Dependence of the volume per atom of SiC (P-6m2) on biaxial strain in the (0001) plane

For SiC (P-6m2), we seek the biaxial strain in the (0001) plane giving a volume per atom of 13.611 Å³, with a tolerance of 0.040 Å³, from LDA calculations carried out in SIESTA 5.4.2. Calculations are available only at 0, +1.2, +2.4 and +3.6 %.

A first run at 0 % returns 13.331 Å³. It is known that stretching a crystal usually gives it more volume. As the result was too low, the search moved to +1.2 % and obtained 13.589 Å³. This value falls within the tolerance, and no further runs are needed.